Which of 15 crystals that contain tellurium has a volume per atom of 32.429 Å³, within 0.200 Å³? The volume per atom is calculated one candidate at a time with Stillinger-Weber in LAMMPS. Known values of the mean atomic mass for all candidates:

```
candidate,mean atomic mass (u)
Zn4Te3Se (P-43m),90.4
Cd3Hg2Te5 (I-4m2),137.6
ZnCd4Te3Se2 (R3m),105.6
Cd4Te3Se (Pmm2),113.9
ZnCd7Te4S4 (R3m),93.2
Zn2Cd2TeSe3 (R3m),90.0
ZnCd3Te2Se2 (Amm2),102.0
Zn2Cd2Te3Se (R3m),102.2
ZnCdTe2 (P3m1),108.2
ZnTe (P3m1),96.5
ZnHg3Te4 (P-4m2),147.2
Hg4TeSeS2 (Pm),134.1
Zn6CdTe4Se3 (R3m),89.4
Zn3Cd3Te4Se2 (Pm),100.1
Zn2Hg2TeSe3 (Pm),112.1
```

Among crystals that contain tellurium, earlier results link a higher mean atomic mass to a larger volume per atom in most cases. We use this to choose.

First candidate: ZnCd7Te4S4. Result: 28.202 Å³. The result falls short of the target. We move to Hg4TeSeS2, with a higher mean atomic mass of 134.1 u, and get 27.763 Å³. The result for Hg4TeSeS2 moved away from the target, against the rule of thumb. The mean atomic mass is not all that counts. The search continues. To bring the value up, a crystal with a higher mean atomic mass is chosen. This is ZnHg3Te4 (147.2 u), which gives 32.269 Å³. This meets the target of 32.429 Å³. The search ends here.